One of 9 crystals that contain sodium is wanted with a volume per atom of 33.92 Å³, within 0.80 Å³. Candidates are calculated one at a time with r2SCAN, using the unnamed code. For every candidate, the mean atomic mass is known in advance and given in the following table.

```
candidate     structure  mean atomic mass (u)
BaNa2SiSe4        I-42m                 65.91
Na5BrCl4         I4/mmm                 33.67
NaLi3PbO4           P-1                 35.00
NaTaO3              R-3                 50.39
NaAs2       cubic Laves                 57.61
KNaNb2O6            R3m                 34.39
KNa2AsO4          I-42m                 28.00
Na5In3O4             P2                 43.62
NaSb        zinc blende                 72.38
```

Past results for crystals that contain sodium suggest that a higher mean atomic mass mostly comes with a larger volume per atom. The search leans on that tendency when picking candidates.

The first candidate is NaSb, and its volume per atom comes out at 41.91 Å³.

Being too high, the result points towards a lower mean atomic mass, so NaAs2 is tried next. Its mean atomic mass is 57.61 u, and it yields 21.50 Å³.

On a linear estimate from the last two results, the target lies at a mean atomic mass near 66.60 u. BaNa2SiSe4, with 65.91 u, is the closest of the remaining crystals and gives 28.14 Å³.

The search closes here with nothing found. The results so far, read together with the rule that guided each choice, place the wanted mean atomic mass between 65.91 u and 72.38 u. No candidate left to try lies in that range, and the closest any result came was BaNa2SiSe4's 28.14 Å³.